This search goes through 12 crystals that contain phosphorus to find one with a minimum direct gap of 1.103 eV, within 0.100 eV. The minimum direct gap is calculated with PBE+D4 in CP2K, one candidate at a time.

Before we start, let's look at the formation energy of each candidate, as found in earlier calculations.

| candidate | structure | formation energy (eV/atom) |
|---|---|---|
| P3N5 | Imm2 | −0.36 |
| AlGaSbP | R3m | −0.22 |
| LiPH2O2 | C2/m | −1.39 |
| AlGa3As2P2 | Cm | −0.41 |
| Mg2PCl | P-6m2 | −0.96 |
| In3AsP2 | Imm2 | −0.19 |
| GaIn2P3 | P3m1 | −0.26 |
| CuPH2O2 | C2/m | −0.70 |
| Al3Ga4P3N4 | Cm | −0.63 |
| AlGa2As2P | I-4m2 | −0.38 |
| Al6Sb3AsP2 | Pmm2 | −0.27 |
| AlGa2Sb2P | I-4m2 | −0.14 |

Earlier results for crystals that contain phosphorus show that those with a higher formation energy mostly have a smaller minimum direct gap. We can use this to guide the choice. Starting with Al3Ga4P3N4, the calculation yields 0.511 eV. This is too low, so a crystal with a lower formation energy is taken next: CuPH2O2, with −0.70 eV/atom. It gives 1.138 eV. Here we have found the crystal we wanted, after two runs.